Which of 17 crystals that contain zirconium has a density of 4.1 g/cm³ within 0.1 g/cm³? To answer this, the density was calculated candidate by candidate using rigid-ion Morse in LAMMPS.

Each candidate is listed below with its mean atomic mass, which was available before the search.

| candidate | structure | mean atomic mass (u) |
|---|---|---|
| CaZrO3 | Imma | 35.86 |
| BaCa3Zr4O12 | P-42m | 40.72 |
| ZrSn3O8 | P3m1 | 47.95 |
| ZrO2 | Pbcn | 41.07 |
| Zr3TiO8 | I-42m | 37.46 |
| Li2MgZrO4 | I-4m2 | 24.18 |
| ZrSiGe2O8 | Amm2 | 32.71 |
| Sr3ZrSn2O9 | Cmmm | 49.03 |
| ZrTiO4 | I4_1md | 33.85 |
| Sr2ZrO4 | Pbam | 47.21 |
| ZrSiO4 | P4/mmm | 30.55 |
| ZrSnO4 | Pnc2 | 45.66 |
| ZrSiGe2O8 | Pm | 32.71 |
| Ba4ZrSnO8 | C2/m | 63.37 |
| Ba3SrZr2Sn2O12 | I4mm | 55.57 |
| Ba7CaZr8O24 | Pm-3m | 52.88 |
| ZrSi2GeO8 | P-1 | 29.00 |

Among crystals that contain zirconium, a higher mean atomic mass has mostly gone with a higher density in earlier results, and the selection was made accordingly. Starting with Sr2ZrO4, the density comes out as 5.1 g/cm³. This is above the target, so a crystal with a lower mean atomic mass was chosen next: CaZrO3, whose mean atomic mass is 35.86 u. It gives 4.5 g/cm³. Linear estimate: a mean atomic mass of about 28.29 u. Nearest remaining candidate: ZrSi2GeO8, with 29.00 u. Result: 5.0 g/cm³. ZrSi2GeO8 moved the result away from the target. The mean atomic mass thus does not fully govern the outcome, and the search was continued. To lower the result, a candidate with a lower mean atomic mass was selected: Li2MgZrO4, with 24.18 u. It gives 4.1 g/cm³. This crystal meets the criterion, and the search stops here.